## Screening crystals of space group I-4 for their minimum optical phonon frequency

Among 11 crystals of space group I-4, which one has a minimum optical phonon frequency of 150.6 cm⁻¹ to within 9.0 cm⁻¹? We calculate the minimum optical phonon frequency with PET-OMAD-S in UPET, taking one candidate at a time.

The table below gives the mean atomic mass of each candidate, which is known beforehand.

| candidate | mean atomic mass (u) |
|---|---|
| MgAl2GeN4 | 25.87 |
| VBi2SbO8 | 59.89 |
| MgAg2SnS4 | 60.87 |
| CdCu2SiSe4 | 72.93 |
| BNO4 | 14.80 |
| ZnAg2GeTe4 | 108.02 |
| Tl2CdTe4 | 147.37 |
| HfZnCu2Se4 | 85.86 |
| In2CdTe4 | 121.78 |
| AlCdSbS4 | 55.63 |
| ZnCuAgSnS4 | 60.47 |

The search is guided by a trend seen in earlier results for crystals of space group I-4, namely that those with a higher mean atomic mass mostly have a lower minimum optical phonon frequency.

We begin with ZnAg2GeTe4, whose minimum optical phonon frequency comes out at 28.8 cm⁻¹. We are below the target, so a crystal with a lower mean atomic mass comes next. For AlCdSbS4, with 55.63 u, the value is 47.6 cm⁻¹. Too low. Following the rule of thumb, we move to a lower mean atomic mass and calculate BNO4 (14.80 u), which gives 294.2 cm⁻¹. If the value changed linearly with the mean atomic mass, the target would lie at about 38.58 u. Of the candidates still open, MgAl2GeN4 (25.87 u) is the closest, and it gives 258.1 cm⁻¹. Here the search stops with no hit. The rule behind the search, applied to the results gathered so far, calls for a mean atomic mass between 25.87 u and 55.63 u. No candidate left untried lies between these bounds. The best result obtained is still that of AlCdSbS4, which gave 47.6 cm⁻¹.